The task was to identify which of 11 crystals of space group Pnma has a minimum direct gap of 4.13 eV within 0.10 eV. The minimum direct gap was computed successively for individual candidates with LAK in VASP 6.6.1. The structures entering these calculations had been optimized with r2SCAN. The following table gives the known mean atomic mass of each candidate.

| candidate | mean atomic mass (u) |
|---|---|
| LaYO3 | 55 |
| MgGeO3 | 29 |
| K2PO3F | 25 |
| Ba2CdTe3 | 128 |
| Ba2CdS3 | 81 |
| FeSb2S4 | 61 |
| BaO2 | 56 |
| TlPbCl3 | 104 |
| Ba2CdSe3 | 104 |
| Ba2CdO3 | 73 |
| LaInO3 | 60 |

The choice of candidates was guided by earlier results for crystals of space group Pnma, in which a higher mean atomic mass mostly goes with a smaller minimum direct gap.

The search started with Ba2CdS3, whose minimum direct gap comes out as 2.83 eV. As the result falls short of the target, we turned to a crystal with a lower mean atomic mass, namely LaYO3 (55 u), which yields 5.24 eV. As the result exceeds the target, we turned to a crystal with a higher mean atomic mass, namely Ba2CdO3 (73 u), which yields 2.80 eV. Fitting a straight line to the last two points, the target corresponds to a mean atomic mass near 63 u. FeSb2S4, at 61 u, is the nearest candidate left and yields 1.24 eV. The result for FeSb2S4 runs counter to the rule of thumb, and the mean atomic mass therefore cannot be the only consideration. To raise the result, we selected a crystal with a lower mean atomic mass: BaO2, at 56 u. Its calculation yields 4.15 eV. The result lies within the tolerance, and this crystal is therefore the one sought.